Which of 11 crystals of four elements has an effective electron mass of 0.18 mₑ, within 0.02 mₑ? We calculate the effective electron mass with PBEsol in VASP, one candidate at a time. From earlier calculations, the candidates have the following values of band gap.

```json
[
  {"candidate": "GaAuSiSe4", "structure": "I-4", "band gap (eV)": 1.065},
  {"candidate": "Al4GaAsP4", "structure": "R3m", "band gap (eV)": 1.252},
  {"candidate": "HfSiGe2O8", "structure": "C2", "band gap (eV)": 4.333},
  {"candidate": "Mg5Hg3SeS7", "structure": "P3m1", "band gap (eV)": 0.612},
  {"candidate": "KNa3In4Te8", "structure": "P422", "band gap (eV)": 0.604},
  {"candidate": "BeCd2Te2Se", "structure": "I-4m2", "band gap (eV)": 0.945},
  {"candidate": "CsKGeF6", "structure": "P3m1", "band gap (eV)": 6.007},
  {"candidate": "ScGa4InN6", "structure": "Cm", "band gap (eV)": 1.604},
  {"candidate": "Mg5Zn3Se7S", "structure": "R3m", "band gap (eV)": 1.580},
  {"candidate": "LuYAl2O6", "structure": "R3", "band gap (eV)": 4.083},
  {"candidate": "Sc3Al2InN6", "structure": "P-1", "band gap (eV)": 1.300}
]
```

Among crystals of four elements, earlier results suggest that the effective electron mass is mostly larger when the band gap is larger. The search makes use of this trend. The search starts with Mg5Zn3Se7S, which gives 0.15 mₑ. That is too low. Moving to a larger band gap, we take ScGa4InN6, whose band gap is 1.604 eV. Its result is 0.17 mₑ. This crystal is the one we were looking for, so the search ends after two runs.